Exercise: at which pressure does the minimum optical phonon frequency of AlIn2SbAs2 (P3m1) reach 28.21 cm⁻¹, within 0.70 cm⁻¹? We answer this with calculations using PBEsol in GPAW 26.7.0. The allowed settings are 0, 2, 4 and 6 GPa. We cannot run a calculation at any other setting.

Start with 0 GPa. The calculation returns 31.85 cm⁻¹. The first run used a setting at one end of the range, and its value is too high. Only settings on one side remain. The next run uses 2 GPa. It gives 28.37 cm⁻¹. The result lies within the tolerance. We are done after two runs.